Search for a target minimum direct gap among crystals of space group I4_1/amd

Calculations with PBE+D3(BJ) in VASP, carried out for one candidate at a time, are used to find which of 9 crystals of space group I4_1/amd has a minimum direct gap of 1.3 eV within 0.2 eV.

Each candidate's volume per atom has been determined in earlier calculations. The values are as follows.

\begin{tabular}{lr}
\hline
candidate & volume per atom (Å³) \\
\hline
AuBr & 27.987 \\
H2O & 6.227 \\
CuBr & 23.811 \\
MgZnO2 & 9.623 \\
SiO2 & 8.676 \\
CuCl & 20.196 \\
ZrS2 & 22.805 \\
NaBiS2 & 22.730 \\
CaZnO2 & 11.868 \\
\hline
\end{tabular}

For crystals of space group I4_1/amd, previous results show a smaller minimum direct gap in most cases where the volume per atom is larger. This relation directs the search.

1. The first candidate is H2O, with a minimum direct gap of 5.6 eV.
2. Since the result is too high, NaBiS2 is chosen next for its larger volume per atom (22.730 Å³). Its calculation yields 0.9 eV.
3. By a linear estimate, the target corresponds to a volume per atom of about 21.325 Å³. CuCl, whose volume per atom of 20.196 Å³ is nearest among the remaining candidates, yields 1.4 eV.

This crystal thus meets the target of 1.3 eV within the tolerance and ends the search after three runs.